At which biaxial strain in the (11-20) plane does the density of InAg9Sn2 (P-6m2) equal 9.11 g/cm³, within 0.01 g/cm³? The question is answered by PBE calculations in VASP 6.6.1. The setting can take only the values -2.4, -1.2, 0, +1.2 and +2.4 %, and no others are available for calculation.

Starting at +2.4 %, the calculation gives 9.01 g/cm³.

At this stage the result was too low. It is known that stretching a crystal usually lowers its density. Accordingly, the search moved to 0 %, where the calculated value was 9.18 g/cm³.

A linear estimate from the last two runs places the target near +1.0 %. The closest available setting is +1.2 %, which gives 9.11 g/cm³.

As this is within the tolerance of the target value, no further runs were made. The search required three runs.